## Searching among crystals of the CdI2 type for a chosen minimum optical phonon frequency

We go through 11 crystals of the CdI2 type one at a time, computing the minimum optical phonon frequency with PBEsol in GPAW 26.7.0, until one lands within 5.00 cm⁻¹ of 174.51 cm⁻¹. Earlier calculations give the mean nearest-neighbour distance for each candidate, listed in the table below.

| candidate | mean nearest-neighbour distance (Å) |
|---|---|
| Al2In | 2.9015 |
| Al2Co | 2.4356 |
| CaSi2 | 2.5915 |
| BaSi2 | 2.7023 |
| V2B | 2.0913 |
| MgSi2 | 2.5248 |
| Cr2C | 1.9389 |
| CoCu2 | 2.4822 |
| Ta2C | 2.1802 |
| Nb2C | 2.1774 |
| SrSi2 | 2.6526 |

For crystals of the CdI2 type, earlier results link a larger mean nearest-neighbour distance to a lower minimum optical phonon frequency in most cases. That guides which candidate comes next. We begin the search at Cr2C, which yields 269.70 cm⁻¹. That is too high, so we move to a crystal with a larger mean nearest-neighbour distance: Al2Co, at 2.4356 Å. It gives 174.10 cm⁻¹. That matches 174.51 cm⁻¹, and the search ends with this crystal after two runs.